At which pressure does the density of Li4MgGeO4 (C2/m) come to 3.629 g/cm³, within 0.010 g/cm³? We answer this with PBEsol runs in VASP. The setup allows runs at 0, 2.5, 5 and 7.5 GPa and at no other settings.

Starting point 0 GPa. Result: 3.371 g/cm³. So far the value is too low, and pressure raises the density. This points to 5 GPa as the next setting. It gives 3.554 g/cm³. A straight line through the last two runs reaches the target at about 7.0 GPa. The nearest available setting is 7.5 GPa, and it gives 3.634 g/cm³. This is within the tolerance, so the search stops here.